The target is an ionisation energy of 5.500 eV, within 0.050 eV. There are 11 films that contain gallium to choose from. Each is calculated in turn with r2SCAN+rVV10 in VASP 6.6.1. The structures used here were relaxed with PBEsol before these calculations were made. The band gap of every candidate is known from earlier calculations. We list them below.

```
candidate         crystal structure                    film  band gap (eV)
ScGaO3(10-10)              P6_3/mmc                   8.6 Å          1.870
GaInAsP(11-20)                    –  8 Å, As at the surface          1.694
Li2Ga2S3O(11-20)                  –   8 Å, O at the surface          2.709
GaInN2(11-20)                  P3m1                  10.1 Å          1.009
LiGaS2(11-20)                     –   8 Å, S at the surface          2.568
AlGaInAs3(11-20)               P3m1                   8.2 Å          1.351
GaInSbP(11-20)                 P3m1                   8.4 Å          1.135
GaBi(110)               zinc blende                   9.0 Å          0.233
GaN(10-10)                 wurtzite                   8.3 Å          1.930
Ga4SbAsN2(11-20)                  –  7 Å, Sb at the surface          0.763
Ga5Sb4As(010)                    Cm                   8.5 Å          0.841
```

Among films that contain gallium, a larger band gap mostly goes with a higher ionisation energy. This follows from earlier results and guides the search. We start with Ga4SbAsN2(11-20), which gives 4.901 eV. This is under the target. Next is AlGaInAs3(11-20), with a larger band gap of 1.351 eV. The result is 5.353 eV. The last two results, on a straight line, put the target near 1.542 eV in band gap. The nearest remaining candidate, GaInAsP(11-20) (1.694 eV), gives 5.455 eV. The value fits the target within the tolerance. The search ends after three runs.